Goal: find, among 12 crystals of four elements, a crystal whose Debye temperature is 815 K within 30 K. Calculations use LDA in Quantum ESPRESSO, one candidate at a time.

Previous calculations give these mean nearest-neighbour distances for the candidates.

| candidate | mean nearest-neighbour distance (Å) |
|---|---|
| Mg2TiSiO6 (R3) | 1.8410 |
| AlInAg2Te4 (I-4) | 2.6629 |
| CrWMo2N4 (P-3m1) | 2.0988 |
| YSc2InN4 (Pmm2) | 2.2378 |
| BaSrTi2O6 (Fm-3m) | 2.1137 |
| YAlIn2N4 (P2/m) | 2.1818 |
| SrLaCu4Si4 (Cmmm) | 2.5297 |
| SiGeSe2S2 (C2) | 2.1927 |
| HfMnIrGe (F-43m) | 2.6359 |
| AlGa2SbP2 (P3m1) | 2.3830 |
| Mg2SiGeO6 (R3) | 1.8371 |
| ZnCd2HgTe4 (P-4m2) | 2.7206 |

Guiding the choice: in earlier results for crystals of four elements, those with a larger mean nearest-neighbour distance mostly had a lower Debye temperature.

The search starts with YAlIn2N4, whose Debye temperature comes out at 566 K.

With the value too low, Mg2SiGeO6 comes next for its smaller mean nearest-neighbour distance of 1.8371 Å, and it gives 814 K.

Close enough to 815 K. This crystal is the one, found after two runs.